## Crystals of four elements: selection by effective electron mass

The 10 crystals of four elements considered here are calculated one at a time with GLLB-SC in GPAW 26.7.0, until one gives an effective electron mass of 0.451 mₑ within 0.050 mₑ. The calculations start from structures relaxed beforehand with PBE. The band gap of each candidate is known from earlier calculations and is listed below.

| candidate | structure | band gap (eV) |
|---|---|---|
| ZnCd4HgS6 | Cm | 1.826 |
| KScSn2O6 | Pmm2 | 3.611 |
| YBe2N2Cl | P-6m2 | 2.677 |
| ZrSiGeO6 | P2 | 8.177 |
| Li3TaTe4O12 | P1 | 4.941 |
| NaInGeS4 | P6_3 | 2.488 |
| HfSiGeN4 | P2_1/m | 3.904 |
| MgCd2HgTe4 | Cm | 1.297 |
| Y4MgZnSe8 | F-43m | 1.843 |
| Cs2NaYCl6 | Fm-3m | 8.794 |

For crystals of four elements, earlier calculations indicate that the effective electron mass is mostly larger where the band gap is larger. The selection of candidates follows this trend.

The first candidate is NaInGeS4, with an effective electron mass of 0.243 mₑ. The result falls short of the target. The next candidate is therefore KScSn2O6, whose band gap is larger at 3.611 eV, and it yields 0.371 mₑ. Linear estimation from the last two results points to a band gap near 4.313 eV. HfSiGeN4, whose band gap is 3.904 eV, is the closest left, and it gives 0.435 mₑ. With the target of 0.451 mₑ met within the tolerance, the search ends here, after three runs, with this crystal.